For Cr4AlCuTe8 (F-43m), the strain along [110] under uniaxial stress giving a uniaxial stress of -0.609 GPa (within 0.100 GPa) is determined by a series of PBE runs in the unnamed plane-wave code. Calculations are available for -2.4, -1.2, +1.2 and +2.4 % only.

The search is started at +2.4 %, which gives 1.421 GPa. It is known that more stretching needs more tensile stress. As the current value is too high, +1.2 % is run next and gives 0.702 GPa.

A straight line through the last two runs reaches the target at about -1.0 %. The nearest available setting, -1.2 %, gives -0.674 GPa. With this, the tolerance is satisfied. In total, three runs were made.

All runs described above are listed below in the order in which they were made.

| strain (%) | uniaxial stress (GPa) |
|---|---|
| 2.4 | 1.421 |
| 1.2 | 0.702 |
| -1.2 | -0.674 |